We search among 12 crystals that contain lithium for one with a formation energy of -1.910 eV/atom within 0.090 eV/atom, computing one candidate at a time with PBEsol in VASP 6.6.1.

The table below lists the volume per atom of each candidate from earlier calculations.

| candidate | structure | volume per atom (Å³) |
|---|---|---|
| LiCdSb | P6_3mc | 23.58 |
| Li2CdGe2Sn | R3m | 20.78 |
| LiAgF2 | I-42d | 12.43 |
| LiTa2CuO6 | R3 | 10.73 |
| Li2CuCl3 | P-3m1 | 16.10 |
| Ba3Li | Fm-3m | 48.22 |
| Li8GeO6 | R-3 | 8.03 |
| LiIn | Fd-3m | 19.46 |
| LiInF4 | Pbcn | 11.65 |
| LiMgN | Pnma | 10.35 |
| NaLiO2 | P4/mmm | 10.91 |
| K3Li3AsP | R3m | 26.84 |

Earlier results indicate that, among crystals that contain lithium, the formation energy is mostly higher when the volume per atom is larger. We let this guide the search. The first candidate is K3Li3AsP, and its formation energy comes out as -0.452 eV/atom. Since the result is too high, we go to a smaller volume per atom: LiMgN, at 10.35 Å³, gives -0.730 eV/atom. The result lies above the target. We move to a smaller volume per atom and choose Li8GeO6 (8.03 Å³), which yields -1.946 eV/atom. The result lies within the tolerance. We take this crystal as the answer and end the search.